Searching crystals that contain gallium for a chosen minimum direct gap

Here the task was to find, among 12 crystals that contain gallium, a crystal with a minimum direct gap of 0.434 eV (tolerance 0.090 eV). We worked through them one by one with LDA calculations in SIESTA. Before any of this, the crystal structures had been relaxed with PBE+D3(BJ). This was the mean atomic mass we already knew for each candidate:

```
candidate,mean atomic mass (u)
Ga2SeS (R3m),62.62
Ga8Se7S (Cm),71.42
AlGaB2N4 (P-6m2),21.79
Ga7InS8 (P3m1),53.71
GaInSe2 (Pm),85.62
Al2GaB3N6 (Amm2),20.01
Ga5InSe4S2 (Cm),70.29
Ga4Te2SeS (Cm),80.64
Ga3AlN4 (Imm2),36.52
Ga7InSe8 (P3m1),77.17
Ga2TeSe (R3m),86.50
Ga8Te2Se5S (P3m1),77.49
```

We relied on a trend from earlier results for crystals that contain gallium: a higher mean atomic mass mostly came with a smaller minimum direct gap.

Our first calculation was for Ga8Te2Se5S and gave a minimum direct gap of 0.263 eV.

The value was too low. Next came Ga8Se7S, a crystal with a lower mean atomic mass (71.42 u), and it gave 0.684 eV.

A straight line through the last two results put the target at a mean atomic mass of about 75.02 u. Of the crystals left, Ga7InSe8 came nearest, with 77.17 u, and it gave 0.482 eV.

This was the crystal we wanted, so we stopped there.